Which share of Sc replaced by Al puts the shear modulus of ScN (rock salt) where we want it

We want the share of Sc replaced by Al at which ScN (rock salt) has a shear modulus of 180 GPa, give or take 3 GPa. The runs below use PBEsol in Quantum ESPRESSO 7.5. The settings available are 0, 25, 50, 75 and 100 %. No other values can be run.

A first calculation at 100 % comes out at 227 GPa. Too high on the first try, and that try was already at one end of the range. So the remaining candidates all lie on one side, and the next run uses 75 %, giving 195 GPa. Moving on in the same direction, to 50 %, gives 178 GPa. That is within the tolerance, so the search stops here.